**The volume per atom at which CeO2 (fluorite) has the wanted band gap**

Which volume per atom puts the band gap of CeO2 (fluorite) at 1.86 eV, within 0.01 eV? Calculations with revPBE in the unnamed code settle it. Runs are only available at 13.193, 13.546, 13.822, 14.098 and 14.375 Å³.

At 14.375 Å³ the result is 1.75 eV. The value from the first run, at the edge of the available settings, is too low. That leaves one direction only, and 14.098 Å³ gives 1.80 eV. A linear estimate from the last two runs points to about 13.77 Å³, so I ran the nearest setting, 13.822 Å³: 1.86 eV. Close enough to 1.86 eV, so that ends the search after three runs.